The aim here is a maximum instantaneous d-shell moment of 2.585 μB for FeSn2 (I4/mcm), accurate to 0.030 μB, and the setting to vary is the share of Sn replaced by Pb. All runs use PBEsol+DMFT in w2dynamics. The geometry of each crystal comes from an earlier relaxation with r2SCAN. The DMFT results are for the paramagnetic state at 600 K. The calculations are limited to a fixed set of settings, namely 0, 25, 50, 75 and 100 %, and no values in between are available.

A first run at 0 % yields 2.158 μB. The first run used a setting at one end of the available range, and its value came out too low. Only settings on one side remain, so the next run uses 25 %. It gives 2.290 μB. The straight line through the two most recent results crosses the target close to 81 %. So we run at 75 %, the nearest setting, and get 2.574 μB. The result is close enough to the target of 2.585 μB, and no further runs are needed.

Set out in sequence, the runs just described are as follows.

```
share replaced (%)  max. instantaneous moment of a d shell (μB)
0                                                         2.158
25                                                        2.290
75                                                        2.574
```